At which biaxial strain in the (001) plane does CsO (Immm) attain a band gap of 1.735 eV within 0.009 eV? I address this question with PBEsol in VASP 6.6.1. Only the settings -1.2, 0, +1.2 and +2.4 % could be computed, so the answer has to be chosen from among them.

I start at 0 % and obtain 1.709 eV.

The value lies below the target. With only one point I cannot tell the direction, so I try +1.2 % next and obtain 1.669 eV.

A linear estimate from the last two points gives about −0.8 %. I therefore run at −1.2 %, the nearest available setting, and get 1.752 eV.

I end this search without a suitable setting. The target of 1.735 eV falls between the results of the neighbouring settings −1.2 % and 0 %, and both lie outside the tolerance. The better of them is −1.2 %, giving 1.752 eV. A straight-line estimate between them puts the target near −0.7 %.

The table below lists all runs described above, in the order in which I performed them.

| strain (%) | band gap (eV) |
|---|---|
| 0 | 1.709 |
| 1.2 | 1.669 |
| −1.2 | 1.752 |